At which biaxial strain in the (100) plane does the minimum direct gap of Mg6ZnCdSe8 (Cmmm) come to 1.086 eV, within 0.010 eV? Calculations with HSE06@PBE in GPAW are used to answer this. Before these calculations, the crystal structures were relaxed with LDA. Calculations are available only at the following settings: -1, -0.5, 0, +0.5 and +1 %.

A first calculation at +1 % gives 1.006 eV. The first run was made at a setting at one end of the range, and its value was too low, so only settings on one side remain. The next run therefore uses 0 %, which gives 1.112 eV. The results at 0 % and +1 % lie on either side of the target. A run at +0.5 %, between them, gives 1.059 eV. No setting meets the tolerance. The neighbouring settings 0 % and +0.5 % give results on either side of the target of 1.086 eV, but neither is close enough. The nearer is 0 %, at 1.112 eV, and linear interpolation between the two places the target at about +0.25 %.